## Selecting one of the crystals that contain antimony by its Debye temperature

The problem is to find which of 8 crystals that contain antimony has a Debye temperature of 269.0 K, within 6.0 K. The Debye temperature is calculated with PET-OMAD-S in UPET 0.3.1, for one candidate at a time.

The mean atomic mass of each candidate is already known and is listed below.

```
candidate   structure  mean atomic mass (u)
Al6SbAs2P3       P3m1                 43.87
Al3SbAs2        I-4m2                 58.76
Mg6SbAs3           Cm                 49.24
Ga3InSb4          R3m                101.38
In3SbAs2           Cm                102.68
Li2MgSb        P4/mmm                 39.99
Ag6SbPS6           R3                 70.88
ZnSiSb2          P3m1                 84.25
```

The choice is guided by a tendency seen in earlier results for crystals that contain antimony: a higher mean atomic mass mostly goes with a lower Debye temperature.

1. We begin with ZnSiSb2, for which the calculation gives 215.8 K.
2. The value lies below the target, which points to a crystal with a lower mean atomic mass. For Ag6SbPS6, with 70.88 u, the result is 120.8 K.
3. The rule of thumb fails for Ag6SbPS6, whose result lies further from the target. Other factors besides the mean atomic mass must play a part. We continue the search. As the result is too low, we proceed to Li2MgSb, whose mean atomic mass of 39.99 u is lower. The calculation gives 356.3 K.
4. From a linear estimate based on the last two results, the target should lie at a mean atomic mass of about 51.44 u. The nearest candidate left is Mg6SbAs3 (49.24 u), which gives 266.1 K.

This meets the requirement, and the search is complete after four runs.